Search among crystals that contain silicon for a given formation energy

Which of the 13 crystals that contain silicon has a formation energy of -2.5222 eV/atom, within 0.1000 eV/atom, is found by calculating candidates in turn with PBE in ABINIT. The following table lists the volume per atom of each candidate, known from earlier calculations.

| candidate | structure | volume per atom (Å³) |
|---|---|---|
| SiGe | NiAs type | 18.39 |
| VGaSi2O8 | I-4m2 | 9.64 |
| SiSn | R3m | 27.94 |
| SiGeO4 | C222_1 | 15.32 |
| SiSn | wurtzite | 27.92 |
| MgSiO3 | R3c | 8.62 |
| Ti2Si | R-3m | 17.51 |
| SiGeO4 | Pnc2 | 8.63 |
| SiGeN2O | Cc | 13.15 |
| MgSiO3 | Ibam | 14.33 |
| SiCO4 | Cmmm | 8.31 |
| SiGe | wurtzite | 21.92 |
| SnSiO4 | Cmmm | 10.17 |

Earlier results for crystals that contain silicon show that those with a larger volume per atom mostly have a higher formation energy. This guides the choice of the next candidate.

1. The first candidate is SiSn (wurtzite). Its formation energy comes out at 0.1653 eV/atom.
2. The last result is too high, so the next candidate has a smaller volume per atom: SiGeN2O, with 13.15 Å³. It gives -1.0841 eV/atom.
3. Too high. Next is a crystal with a smaller volume per atom, namely MgSiO3 (R3c) (8.62 Å³), which gives -2.5669 eV/atom.

This crystal meets the target -2.5222 eV/atom within the tolerance, so it is the one sought. The search ends after three runs.